# Finding the pressure that gives CoAgGe2 (Pmn2_1) a target lattice parameter c

We look for the pressure at which CoAgGe2 (Pmn2_1) has a lattice parameter c of 6.112 Å, within 0.005 Å, using PBEsol calculations in the unnamed code. Calculations are available only at the following settings: 0, 1.5, 3 and 4.5 GPa.

The search begins at 0 GPa, with a result of 6.201 Å.

The value so far is too high. Since pressure usually shortens the lattice parameters, the next run moves to 1.5 GPa, which gives 6.164 Å.

The linear estimate from the last two runs is about 3.6 GPa. We take 3 GPa, the nearest setting available, and obtain 6.135 Å.

A straight line through the last two runs reaches the target at about 4.2 GPa. The nearest available setting is 4.5 GPa, which gives 6.110 Å.

That falls within the tolerance, which ends the search. It took four runs in total.